## Search over biaxial strain in the (001) plane for a prescribed volume per atom in AlP (zinc blende)

Target: a volume per atom of 20.710 Å³ (tolerance 0.030 Å³) for AlP (zinc blende), adjusted through the biaxial strain in the (001) plane. Method: rSCAN, GPAW. Within this data set, the setting takes the values -1, 0, +1 and +2 % only.

The search starts at 0 %, with a result of 20.490 Å³. The value obtained so far is too low, and stretching a crystal usually gives it more volume. The search therefore moved to +2 %, where the result is 20.893 Å³. Drawing a straight line through the last two points places the target at about +1.1 %. The run at +1 %, the nearest available setting, gives 20.696 Å³. The deviation from the target of 20.710 Å³ is within the tolerance, and the search ends after three runs.